The target is a Young's modulus of 549.3 GPa within 10.0 GPa. Candidates are 12 crystals that contain niobium, calculated successively with PBEsol in the unnamed plane-wave code. Previously calculated volumes per atom of the candidates are given below.

```
candidate  structure  volume per atom (Å³)
TaNb4C2N3      P-6m2                10.897
NbGe2         I4/mmm                15.970
TaNbP2        P4/mmm                15.785
Ta5Nb3N8        Amm2                10.437
Nb2Ni         I4/mcm                15.242
Nb4AlSiN2      P-6m2                13.487
Sc2NbSbO8         Cm                13.643
NbWC          P4/nmm                12.870
NbAlMoC        P-6m2                13.682
Nb5Se4          I4/m                18.376
TaNb4Mo5      P4/mmm                16.299
NbRu2         I4/mmm                14.862
```

Guided by earlier results, in which crystals that contain niobium with a larger volume per atom mostly show a lower Young's modulus, the search proceeds accordingly. The calculation begins with TaNb4C2N3 and yields 480.8 GPa. Too low. A smaller volume per atom is needed, so Ta5Nb3N8 (volume per atom 10.437 Å³) is calculated, giving 555.1 GPa. This is the crystal sought, found after two runs.